### Looking through crystals of space group Cm for a target value of band gap

Goal: among 10 crystals of space group Cm, find one with a band gap of 3.18 eV (tolerance 0.10 eV). Each candidate is calculated separately in VASP 6.6.1 at the r2SCAN level. All calculations start from structures relaxed with LDA. Candidates with their known mean atomic mass:

```json
[
  {"candidate": "Zn4CdTe3Se2", "mean atomic mass (u)": 91},
  {"candidate": "Hg6Te3SeS2", "mean atomic mass (u)": 144},
  {"candidate": "YSc3InN5", "mean atomic mass (u)": 41},
  {"candidate": "Mg2TiSn3O10", "mean atomic mass (u)": 38},
  {"candidate": "Ge4SN4O", "mean atomic mass (u)": 39},
  {"candidate": "AlGa5AsP5", "mean atomic mass (u)": 50},
  {"candidate": "TaSiGe", "mean atomic mass (u)": 94},
  {"candidate": "MnHg2Te3", "mean atomic mass (u)": 140},
  {"candidate": "GaInCd3GeO8", "mean atomic mass (u)": 52},
  {"candidate": "TaVSb2O10", "mean atomic mass (u)": 45}
]
```

Earlier results for crystals of space group Cm show that those with a higher mean atomic mass mostly have a smaller band gap. This guides the choice.

1. For YSc3InN5, taken first, the band gap is 1.10 eV.
2. To bring the value up, Mg2TiSn3O10 is chosen (mean atomic mass 38 u, lower). Result: 3.44 eV.
3. To bring the value down, Ge4SN4O is chosen (mean atomic mass 39 u, higher). Result: 3.23 eV.

Close enough to 3.18 eV, so this crystal is the answer. Stopped after three runs.